# A crystal with a set band gap, chosen from crystals that contain phosphorus

One candidate at a time, HSE06 calculations in VASP give the band gap of 10 crystals that contain phosphorus, with the aim of reaching 0.7 eV within 0.1 eV. All structures used here had first been relaxed with PBEsol.

The table below gives the known mean atomic mass of each candidate.

```
candidate    structure  mean atomic mass (u)
Hg3P2            Pn-3m                 132.7
GaB3Sb2P2         Cmm2                  51.0
Al3In2As3P2        R3m                  59.7
Al2SbP           P-4m2                  51.7
SrEu2P2O8         R-3m                  44.7
RbTiCuPN          Pmm2                  48.4
Na2BiPO6           R-3                  38.2
Al3GaSb3P           Cm                  68.4
FeP2              Pnnm                  39.3
In2AsP            Pmm2                  83.9
```

Since earlier results for crystals that contain phosphorus show that those with a higher mean atomic mass mostly have a smaller band gap, the mean atomic mass of each candidate offered a guide to where its band gap would lie.

Hg3P2 is calculated first. Its band gap is 0.0 eV. This is below the target, and Al3GaSb3P is chosen next for its lower mean atomic mass of 68.4 u. It yields 1.1 eV. A straight line through the last two results puts the target at a mean atomic mass of about 91.8 u. Of the candidates left, In2AsP comes nearest (83.9 u), and it gives 0.9 eV. For reference, the mean atomic mass sought lies in the interval from 83.9 u to 132.7 u, as follows from the results so far and the rule used to choose candidates. The untried candidates all lie outside this interval. The search therefore closes without a match, and the closest computed value is 0.9 eV, for In2AsP.